To find which of 11 crystals that contain bismuth has a maximum zone-centre phonon frequency without LO shift of 428 cm⁻¹ within 10 cm⁻¹, we run PBEsol calculations in GPAW 26.7.0, one candidate at a time.

We already know the mean atomic mass of each candidate, collected in the table below.

| candidate | mean atomic mass (u) |
|---|---|
| Rb2NaBiF6 (P4/mmm) | 52 |
| BaLiBi (P-6m2) | 118 |
| HfCoBi (half-Heusler) | 149 |
| CuHg2Bi (Heusler) | 168 |
| CaMg2BiAs (P3m1) | 75 |
| Bi4PClO4 (C2/m) | 97 |
| CoCuSnBi (P3m1) | 113 |
| Al5BiP4 (I-4) | 47 |
| Na3Bi (Fm-3m) | 69 |
| Hg3Bi (Fm-3m) | 203 |
| BaAgBi (P6_3/mmc) | 151 |

Looking at earlier results for crystals that contain bismuth, a higher mean atomic mass usually comes with a lower maximum zone-centre phonon frequency without LO shift. The search makes use of this.

Our first calculation, for CuHg2Bi, yields 81 cm⁻¹. With the result below the target, we try Rb2NaBiF6, whose mean atomic mass of 52 u is lower. Its result is 434 cm⁻¹. That makes it the crystal the search was after, and it ends after two runs.